## The strain along [100] under uniaxial stress required for a given minimum direct gap of YTaO4 (C2/m)

The minimum direct gap of YTaO4 (C2/m) depends on the strain along [100] under uniaxial stress. The setting at which it reaches 4.21 eV, within 0.01 eV, is located here by calculations with PBE in CP2K. The available settings are restricted to -3, -2, -1 and 0 %, and no intermediate values can be computed.

A first calculation at 0 % yields 4.35 eV. The first run used a setting at one end of the available range, and its result was too high. Only settings on one side therefore remain, and the next run uses -2 %, which gives 4.26 eV. On a linear estimate from the preceding two runs, the target should be met near -3.1 %. The next run is at -3 %, the nearest setting available, and gives 4.21 eV. The result is thus close enough to the target, and the search is complete after three runs.